Target: a minimum optical phonon frequency of 58.15 cm⁻¹, within 2.00 cm⁻¹, among 9 crystals of space group P-4m2 that contain arsenic. Candidates are calculated one at a time with PBE in VASP. Earlier calculations give the following values of mean nearest-neighbour distance for the candidates.

| candidate | mean nearest-neighbour distance (Å) |
|---|---|
| AlBAs2 | 2.237 |
| GaIn3As2P2 | 2.561 |
| InBAs2 | 2.302 |
| In2AsN | 2.360 |
| AlSbAs2 | 2.579 |
| ZnSnAs2 | 2.535 |
| GaInAs2 | 2.554 |
| Ga4AsP3 | 2.401 |
| GaBAs2 | 2.236 |

Among crystals of space group P-4m2 that contain arsenic, a larger mean nearest-neighbour distance mostly goes with a lower minimum optical phonon frequency, according to earlier results. The search uses this. First candidate: GaBAs2. Its minimum optical phonon frequency is 110.57 cm⁻¹. Above target. ZnSnAs2, whose mean nearest-neighbour distance is larger at 2.535 Å, gives 57.91 cm⁻¹. With a target of 58.15 cm⁻¹, this crystal meets the criterion, and no further crystals are needed.